This entry determines, by PBE calculations in VASP, the biaxial strain in the (001) plane at which AgGaS2 (I-42d) attains a strain normal to the plane of -1.49 % within 0.30 %. The available settings are limited to -2, -1, +1 and +2 %. No other settings can be run.

Beginning with +2 %, I get -2.82 %. I next try -1 %, because the current value is too low and a crystal that is stretched in a plane usually gets thinner across it. The run gives 1.39 %.

A straight line through the last two runs reaches the target at about +1.1 %. The nearest setting available is +1 %, which gives -1.40 %. With this value inside the tolerance, the search is complete after three runs.